This section searches 10 crystals of space group I-4 for an effective hole mass of 0.55 mₑ, within 0.01 mₑ. Calculations are done individually with the unnamed code, using PBEsol. Values of band gap for each candidate, from earlier calculations, are listed below.

| candidate | band gap (eV) |
|---|---|
| MgZnSiGeP4 | 1.21 |
| Si4GeC5 | 1.36 |
| Be2SiSnP4 | 0.76 |
| MgZnGaAgS4 | 1.78 |
| Zn4BeSe5 | 1.72 |
| CaMgSi2P4 | 1.00 |
| Zn2SiSnP4 | 1.08 |
| LiH2N | 3.26 |
| GaAuSiSe4 | 1.07 |
| Al4GaN5 | 3.25 |

Earlier results show that effective hole masses of crystals of space group I-4 mostly rise with their band gaps. The choice of candidates follows this.

The first candidate is CaMgSi2P4. Its effective hole mass comes out as 0.50 mₑ. Too low. Moving to a larger band gap, the next run is Zn2SiSnP4 (band gap 1.08 eV), with a result of 0.22 mₑ. The result for Zn2SiSnP4 does not follow the trend in band gap. The search is continued with this in mind. Since the value is below the target, Si4GeC5 is chosen next for its larger band gap of 1.36 eV. It yields 0.47 mₑ. Since the value is below the target, Zn4BeSe5 is chosen next for its larger band gap of 1.72 eV. It yields 0.27 mₑ. For Zn4BeSe5, the value shifted in the wrong direction. The band gap therefore does not determine the result alone, and further candidates are needed. Since the value is below the target, MgZnGaAgS4 is chosen next for its larger band gap of 1.78 eV. It yields 0.55 mₑ. Result: MgZnGaAgS4, with 0.55 mₑ. The target of 0.55 mₑ is met after five runs.